# Identifying crystals of two elements with a target formation energy

Using SIESTA at the RPBE level, we calculate the formation energy of 10 crystals of two elements one at a time until a value of -2.672 eV/atom, within 0.070 eV/atom, is found.

Earlier calculations provide the volume per atom for every candidate, as summarised in the following table.

\begin{tabular}{lr}
\hline
candidate & volume per atom (Å³) \\
\hline
TaAl2 (P6/mmm) & 16.5 \\
TiSi (rock salt) & 16.9 \\
Al11Ga (Amm2) & 16.7 \\
HfCu (CsCl type) & 17.4 \\
SnSb7 (R-3) & 32.1 \\
MgO (rock salt) & 10.1 \\
ZrN (rock salt) & 12.4 \\
BaC8 (Fddd) & 12.9 \\
TiN (rock salt) & 9.8 \\
HfN (rock salt) & 12.0 \\
\hline
\end{tabular}

Among crystals of two elements, previous calculations show that a larger volume per atom generally accompanies a higher formation energy. The selection is informed by this correlation.

ZrN is calculated first and gives -1.780 eV/atom.

Since the result lies above the target, the next candidate should have a smaller volume per atom. The choice is MgO (10.1 Å³), giving -2.693 eV/atom.

Agreement with -2.672 eV/atom is achieved within the tolerance, identifying this crystal as the one sought.